The minimum direct gap of ZrHfTi2O8 (C222) depends on the biaxial strain in the (001) plane. We look for the setting that gives 2.674 eV, within 0.005 eV. Each run uses PBEsol+U in the unnamed code. The runs exist for -1.5, -0.75, 0, +0.75 and +1.5 %, and for no other settings.

At 0 % the calculation gives 2.708 eV. The result lies too high. A single run cannot show the trend. We test +0.75 % and get 2.726 eV. Fit a straight line to the last two points. It predicts the target at about -1.42 %. At -1.5 %, the nearest setting, we obtain 2.659 eV. The last two runs give a linear estimate of about -1.00 %. We choose -0.75 %, the closest setting, and find 2.686 eV. The search ends without a match. Results for -1.5 % and -0.75 % bracket the target of 2.674 eV, but both miss the tolerance. We report -0.75 % as the closest, at 2.686 eV. Linear interpolation puts the target near -1.08 %.